## Search over biaxial strain in its plane for a wanted minimum optical phonon frequency of HfTaSe4 (single layer)

Calculations with PET-OMat-S in UPET were used to find the biaxial strain in its plane at which HfTaSe4 (single layer) has a minimum optical phonon frequency of 67.42 cm⁻¹, within 0.60 cm⁻¹. No runs can be made at settings other than -3, -1.5, 0, +1.5 and +3 %.

A first run was made at +3 % and gave 61.07 cm⁻¹. Since the first run already used an extreme setting and its value came out too low, the search could only continue in one direction. The next run was made at +1.5 %, which gave 64.55 cm⁻¹.

By a linear estimate through the last two runs, about +0.3 % would be needed. At 0 %, the nearest setting available, 67.69 cm⁻¹ was obtained. The target of 67.42 cm⁻¹ is met within the tolerance, so no further runs were needed.